# Matching a wanted maximum zone-centre phonon frequency without LO shift within a set of crystals of space group P3m1

Among 11 crystals of space group P3m1, one with a maximum zone-centre phonon frequency without LO shift of 728.2 cm⁻¹, within 20.0 cm⁻¹, is sought. Calculations with PET-OMat-S in UPET are run one candidate at a time. The table below shows the bulk modulus for each candidate. The values come from earlier calculations.

```
candidate,bulk modulus (GPa)
HfWCN,299.3
Zr2TaSiC2,185.0
CuAg2Sn,75.5
Hg8Se3S5,45.0
Co2NiPt,207.7
Al3GaIn2P6,71.8
HfNb3Mo2C3,209.7
AlGaSbAs,54.0
Mn2TeSe,35.4
Sc3Ga5N8,149.3
MnFe2Co7,78.8
```

We choose candidates using a trend in earlier results for crystals of space group P3m1. In these, the maximum zone-centre phonon frequency without LO shift is mostly higher when the bulk modulus is higher. The first candidate is HfNb3Mo2C3. Its maximum zone-centre phonon frequency without LO shift comes out at 629.2 cm⁻¹. Too low. A crystal with a higher bulk modulus is next. HfWCN has 299.3 GPa and gives 723.0 cm⁻¹. This crystal is the one we looked for. The search ends here.